### Looking through crystals of three elements for the band gap we are after

Take 12 crystals of three elements. We look for a band gap of 2.12 eV, with a tolerance of 0.30 eV. We calculate one crystal after another with HSE06@PBE in GPAW. One point on the geometry. The structures come from an earlier relaxation with PBE. For each candidate, the mean atomic mass is already known. Here it is:

```
candidate  structure  mean atomic mass (u)
Rb5H4Cl       I4/mmm                    47
SiCO4         C222_1                    17
K6HgTe4       P6_3mc                    86
Al2SbAs       Pmn2_1                    63
BiSbTe3           Cc                   143
Mg2HgS3       P6_3mc                    58
Zn3HgSe4        P3m1                    89
CsNaI2         P-3m1                   102
BaZnSe2         P3m1                    90
HfSiO4      I4_1/amd                    45
HgPbS2          P3m1                   118
Zn3TeO2       Cmc2_1                    59
```

Here is a rule of thumb for crystals of three elements. When the mean atomic mass is higher, the band gap is mostly smaller. Earlier results support this, and we use it to choose. We start with Al2SbAs. The result is 1.53 eV. Below target. We go to Mg2HgS3, with its lower mean atomic mass of 58 u, and get 2.03 eV. This is close enough to 2.12 eV. So this crystal is the one we wanted.